## Search among films that contain scandium for a crystal with a given electron affinity

Which of 8 films that contain scandium has an electron affinity of 4.040 eV, within 0.030 eV? I calculate the electron affinity candidate by candidate with LDA in SIESTA. The table below lists the band gap of each candidate, taken from earlier calculations.

```
candidate        crystal structure                    film  band gap (eV)
ScAlN2(110)                 P4/mmm                   6.4 Å            1.2
Sc2AlN3(001)                  Cmcm                   4.3 Å            0.9
Sc2Ga3N5(110)                    –  8 Å, Sc at the surface            0.6
ScInN2(11-20)                 P3m1                   7.1 Å            1.4
ScN(11-20)                P6_3/mmc                   9.2 Å            0.7
Sc2SeC(11-20)                  R3m                   5.6 Å            0.9
Sc5InN6(100)                  C2/m                   6.8 Å            0.7
ScInCdO4(11-20)                R3m                   8.5 Å            1.6
```

Guide for the search: among films that contain scandium, earlier results show that a larger band gap mostly comes with a larger electron affinity. I start with ScN(11-20). Its electron affinity comes out as 2.367 eV. The value is below the target. I move to ScInCdO4(11-20), whose band gap is larger (1.6 eV), and obtain 4.023 eV. That matches the target of 4.040 eV within the tolerance, and I stop after two runs.